**Search among crystals that contain lanthanum for a crystal with a given transverse speed of sound**

Calculations with PBEsol in Quantum ESPRESSO were run on one candidate at a time to find which of 9 crystals that contain lanthanum had a transverse speed of sound of 2.77 km/s, within 0.03 km/s. Values of volume per atom for each candidate, taken from earlier calculations, were as follows.

\begin{tabular}{lr}
\hline
candidate & volume per atom (Å³) \\
\hline
RbLaS2 (R-3m) & 29.731 \\
LaGaO3 (cubic perovskite) & 11.521 \\
La2SeS (P4/mmm) & 25.902 \\
LaSi (Pnma) & 24.777 \\
La2O3 (R-3) & 18.495 \\
NaLi2LaBi2 (P-3m1) & 25.170 \\
CsLaS2 (R-3m) & 31.474 \\
LaY3 (Cu3Au type) & 31.875 \\
LaAl3Pd2 (P6/mmm) & 18.201 \\
\hline
\end{tabular}

In earlier results for crystals that contain lanthanum, a lower transverse speed of sound was mostly found where the volume per atom was larger. This trend guided the search.

1. The first calculation, for RbLaS2, gave 2.39 km/s.
2. Since the last result fell short of the target, NaLi2LaBi2 was tried next, as its volume per atom of 25.170 Å³ was smaller. It gave 2.12 km/s.
3. With NaLi2LaBi2, the value went the wrong way despite the rule of thumb, so volume per atom was not the only factor. The search was continued. Since the last result fell short of the target, LaAl3Pd2 was tried next, as its volume per atom of 18.201 Å³ was smaller. It gave 2.97 km/s.
4. A straight line through the last two results gave about 19.841 Å³ for the volume per atom at the target. The candidate left closest to this was La2O3, at 18.495 Å³, and it gave 2.80 km/s.

This crystal was accepted as the one sought, which ended the search.